## Search among crystals with the cubic perovskite structure for a given Young's modulus

This entry records a search among 8 crystals with the cubic perovskite structure for one with a Young's modulus of 78.09 GPa, to within 8.00 GPa. Candidates are calculated one after another using PBE in VASP 6.6.1. For each candidate, the mean nearest-neighbour distance is available from earlier work and is summarised here.

```
candidate,mean nearest-neighbour distance (Å)
RbMnF3,2.328
SiPbO3,2.029
RuPbO3,2.158
RbPbBr3,3.237
BaSnO3,2.268
RbHgBr3,3.058
CsSrI3,3.507
CsTlF3,2.594
```

For crystals with the cubic perovskite structure, previous results indicate that the Young's modulus is mostly lower when the mean nearest-neighbour distance is larger. This is used to order the candidates.

1. For CsTlF3, the first candidate, the calculation gave 41.76 GPa.
2. The value lies below the target. The next calculation was for RbMnF3, which has a smaller mean nearest-neighbour distance (2.328 Å), and the result was 73.71 GPa.

The result matches the target of 78.09 GPa, so this is the crystal that was looked for. The search took two runs.